Screening crystals of four elements for a target band gap

The aim is to find which of 9 crystals of four elements has a band gap of 2.857 eV, within 0.100 eV. The band gap is calculated with RPBE in Quantum ESPRESSO 7.5, one candidate at a time. The crystal structures were relaxed beforehand with LDA. The candidates, with their known mean atomic mass:

```
candidate,mean atomic mass (u)
Cd4PbSeS4 (I-4m2),86
SrNb2SnO6 (P4/mmm),49
Lu2TiGeO6 (R3),57
HfTiCN (P-6m2),63
NaAg2Au2P4 (P-3m1),84
LaYSi2O7 (C2),36
HfTiCN (P3m1),63
La2TiRuO6 (Fm-3m),52
La2TiBiO6 (Fm-3m),63
```

Among crystals of four elements, a higher mean atomic mass has mostly gone with a smaller band gap in earlier results. The search uses this as a guide.

The first candidate is HfTiCN (P3m1), with a band gap of 0.000 eV. The result is too low. Next is LaYSi2O7, whose mean atomic mass is lower (36 u), giving 5.269 eV. By a straight line through the two latest results, the target lies near a mean atomic mass of 48 u. SrNb2SnO6, at 49 u, is nearest and gives 0.000 eV. Of the values computed in three runs, the one for LaYSi2O7 (5.269 eV) came closest. By those results and the search rule, the wanted crystal should have a mean atomic mass between 36 u and 49 u. No untried candidate falls there, so the search ends without a result.